# Which of the crystals of space group Pbam has the volume per atom we want

Out of 14 crystals of space group Pbam, we look for one with a volume per atom of 8.4 Å³, within 0.7 Å³, and compute the volume per atom one candidate at a time with PBE in VASP.

The table gives the mean atomic mass of each candidate, which we know from the start:

| candidate | mean atomic mass (u) |
|---|---|
| Ta4CoPt6Ge2 | 161.42 |
| La2CdFe2 | 100.38 |
| V3Rh3Ru2 | 82.96 |
| ErVB4 | 43.57 |
| La2InFeNi | 101.44 |
| La5Ni2Sn4 | 116.98 |
| HfNiB4 | 46.74 |
| TiMnB3C | 24.54 |
| TbCoB4 | 43.52 |
| AlFe2Cu5 | 57.05 |
| Nd5Mg2In2Ni2 | 101.53 |
| SmMnC4 | 42.22 |
| Fe2Au2Rh3P | 105.67 |
| Tm5In4Ni2 | 129.21 |

Here the mean atomic mass helps us. For crystals of space group Pbam, earlier results show that a higher mean atomic mass mostly means a larger volume per atom, so we pick candidates accordingly.

Our first calculation, for TbCoB4, gives a volume per atom of 9.5 Å³. Since we're above the target, we try SmMnC4, with its lower mean atomic mass of 42.22 u. It gives 9.5 Å³. The result is above the target, so we go for a lower mean atomic mass. With TiMnB3C, at 24.54 u, we get 8.1 Å³. Here we find it: this is the crystal we are after.